Calculations at the PBEsol level in GPAW were used to locate the pressure at which Si2SnC (Pmm2) attains a Fermi velocity of 8.66 ×10⁵ m/s, to within 0.01 ×10⁵ m/s. Runs can be carried out only at 0, 2.5, 5 and 10 GPa, with no intermediate settings.

We began at 2.5 GPa, which yields 8.50 ×10⁵ m/s.

The result lies below the target. Because the direction of change is not yet known, a second run at 10 GPa was performed, which gives 8.66 ×10⁵ m/s. This value is within the tolerance, so the search ends after two runs.